**Looking for a target maximum zone-centre phonon frequency without LO shift among crystals of space group Pnma**

Take 11 crystals of space group Pnma. We're looking for a maximum zone-centre phonon frequency without LO shift of 157 cm⁻¹, to within 30 cm⁻¹. We compute one candidate at a time, with r2SCAN in the unnamed code.

We already know the volume per atom of each candidate from earlier calculations. Here they are.

```
candidate,volume per atom (Å³)
CuAsS2,19.513
NaMgF3,11.114
SnS,25.622
LaTa3O9,12.202
CsBaBr3,41.810
TiSi,14.737
ScTa3O9,11.151
PbF2,15.963
ThO2,13.729
RuSi,13.427
Sc2Se3,21.247
```

In crystals of space group Pnma, earlier results link the two the other way round. A larger volume per atom mostly means a lower maximum zone-centre phonon frequency without LO shift. We let that steer the choice. The first run is NaMgF3, and it gives 500 cm⁻¹. The value is too high, so we move to a larger volume per atom. We take SnS (25.622 Å³) and get 295 cm⁻¹. Above target. Next is CsBaBr3, whose volume per atom is larger, at 41.810 Å³. We get 146 cm⁻¹. So this is the crystal we were looking for.